For ZrHf2TiO8 (Cmm2), we vary the strain along [100] under uniaxial stress until the mean nearest-neighbour distance matches 2.0282 Å within 0.0010 Å. All runs use PBE in SIESTA. The available settings are limited to -3, -2, -1 and 0 %.

We start at 0 % and obtain 2.0347 Å. So far the result is too high. From physics, stretching a crystal usually moves its atoms apart. This points to -2 %, and the run gives 2.0197 Å. From a straight line through the two most recent runs, the target lies at roughly -0.9 %. At -1 %, the closest available setting, we find 2.0277 Å. The result meets the target of 2.0282 Å within the tolerance, so the search stops after three runs.

We summarize all of these runs in the table below, listed in the order in which they ran.

| strain (%) | mean nearest-neighbour distance (Å) |
|---|---|
| 0 | 2.0347 |
| -2 | 2.0197 |
| -1 | 2.0277 |